The question addressed here is what pressure gives CsVMo2O8 (P-3m1) a mean nearest-neighbour distance of 1.883 Å, allowing a deviation of 0.002 Å. It is answered by calculations with PBEsol in Quantum ESPRESSO. Calculations are available only at 0, 2, 4 and 8 GPa.

Starting at 0 GPa, the calculation returns 1.901 Å. The result up to this point is too high. Given that pressure usually brings the atoms closer together, the setting 2 GPa is taken next, and it gives 1.883 Å. This value meets the target within the tolerance, and the search is therefore complete.